Finding the pressure that gives MgAgSb (half-Heusler) its target entropy at 298 K

We want the pressure at which the entropy at 298 K of MgAgSb (half-Heusler) comes to 37.0 J/(K·mol of atoms), give or take 0.3 J/(K·mol of atoms), and we are finding it with PBEsol in VASP. Only 0, 1.5, 3 and 6 GPa are open to us as settings for the runs.

First up is the run at 0 GPa, which gives 39.6 J/(K·mol of atoms). A value that is too high from the very end of the range narrows things down to one side. Our next run therefore used 3 GPa, and it returned 37.9 J/(K·mol of atoms). Drawing a straight line through the last two results puts the target near 4.6 GPa. We ran the closest available setting, 6 GPa, and got 36.5 J/(K·mol of atoms). No setting meets the tolerance. The neighbours 3 GPa and 6 GPa bracket the target of 37.0 J/(K·mol of atoms), with 6 GPa nearer at 36.5 J/(K·mol of atoms). Drawing a straight line between their results, we would expect 37.0 J/(K·mol of atoms) at about 4.9 GPa.